At which biaxial strain in the (001) plane does the density of Hf2Ni3Si4 (Cmce) reach 8.584 g/cm³, within 0.020 g/cm³? I answer this question with calculations using MACE-MPA-0 in MACE. The available data are limited to the settings 0, +1, +2 and +3 %.

A first calculation at 0 % yields 8.814 g/cm³. The value so far is too high. Since stretching a crystal usually lowers its density, I move to +2 %, which gives 8.582 g/cm³. This meets the target of 8.584 g/cm³ within the tolerance, which concludes the search.